# The biaxial strain in the (100) plane at which Fe4Co3Ni (I4/mmm) reaches a target maximum atomic spin moment

For Fe4Co3Ni (I4/mmm), we search for the biaxial strain in the (100) plane that brings the maximum atomic spin moment to 2.737 μB. A result within 0.005 μB counts as a match. The method is rVV10, and the program is VASP. The crystal structures were relaxed with PBE before these calculations. The runs are limited to -2.4, -1.2, 0, +1.2 and +2.4 %.

At 0 %, the first run gives 2.708 μB. This is too low. One run does not show which way to go. So we make a second run at -2.4 %. It gives 2.674 μB. A straight line through the last two runs reaches the target at about +2.0 %. The nearest setting we can use is +2.4 %. It gives 2.765 μB. Fitting a straight line to the last two runs, we expect the target at about +0.9 %. We run at +1.2 %, as close as we can get. The result is 2.739 μB. This is within the tolerance, and the search is finished.